Finding the thickness of a film with (11-20) faces that gives AlCu (WC type) a chosen mean nearest-neighbour distance

The question here is at which thickness of a film with (11-20) faces the mean nearest-neighbour distance of AlCu (WC type) reaches 2.45 Å, within 0.01 Å. We answer it with PBEsol calculations in GPAW 26.7.0. The available settings are limited to 4.1, 6.9, 9.7 and 12.4 Å.

At 6.9 Å, the first calculation yields 2.48 Å. Too high so far. To see which way the value moves, we make a second run at 12.4 Å, which gives 2.51 Å. The change took us further from the target, so the next setting is 4.1 Å, on the opposite side. It yields 2.45 Å. This is close enough to the target, and no further runs are needed.